We seek, among 13 crystals of three elements, one whose band gap is 2.419 eV within 0.100 eV, calculating the band gap of one candidate at a time with HSE06+D3 in VASP. For each candidate, the volume per atom is already available from earlier calculations:

| candidate | structure | volume per atom (Å³) |
|---|---|---|
| Ga2SnI6 | R3 | 42.9 |
| SiSbTe3 | R-3 | 32.4 |
| GeSbTe3 | R-3 | 32.7 |
| Bi4P2Se3 | P-3m1 | 26.9 |
| BaPbO2 | Pmc2_1 | 19.6 |
| TeH3C4 | P2_1/c | 14.0 |
| H3SeC4 | P2_1/c | 12.7 |
| InBiSe3 | R3m | 27.3 |
| ZrHf4S10 | C2/m | 22.8 |
| In2TeSe | P-6m2 | 33.1 |
| Sb2TeSe2 | R3m | 28.5 |
| H6SeC8 | P2_1 | 11.1 |
| MgAsSe3 | R-3 | 25.3 |

The choice is guided by earlier results for crystals of three elements, in which those with a larger volume per atom mostly have a smaller band gap.

First candidate: ZrHf4S10, with a band gap of 1.912 eV. The result falls short of the target. Next: TeH3C4, whose volume per atom is smaller (14.0 Å³). Result: 2.815 eV. A straight line through the last two results puts the target at a volume per atom of about 17.9 Å³. Nearest among those left: BaPbO2 (19.6 Å³), which gives 2.429 eV. The result matches the target 2.419 eV, so this is the crystal looked for. The search stops after three runs.